The task is to determine the biaxial strain in the (100) plane that brings the volume per atom of TaAlO4 (Cmmm) to 10.412 Å³ ± 0.030 Å³, by calculations with PBE in VASP. Calculations are available only at -1, 0, +1 and +2 %.

A first calculation at +1 % yields 10.817 Å³.

The value so far is too high. Since stretching a crystal usually gives it more volume, the next setting is -1 %. It gives 10.432 Å³.

This is within the tolerance, and the search ends.